# AuPd3 (Cu3Au type): the biaxial strain in the (110) plane that gives a chosen volume per atom

This section asks which biaxial strain in the (110) plane gives AuPd3 (Cu3Au type) a volume per atom of 16.305 Å³, within 0.030 Å³, and answers it with PBE calculations in VASP. Calculations can be done at -2, -1, 0, +1 and +2 % and at no other setting.

The search begins at 0 %, with a result of 15.939 Å³. It is known that stretching a crystal usually gives it more volume. With the current value too low, the search continues at +2 %, which yields 16.287 Å³. With 16.287 Å³ at +2 %, the target of 16.305 Å³ is met after two runs.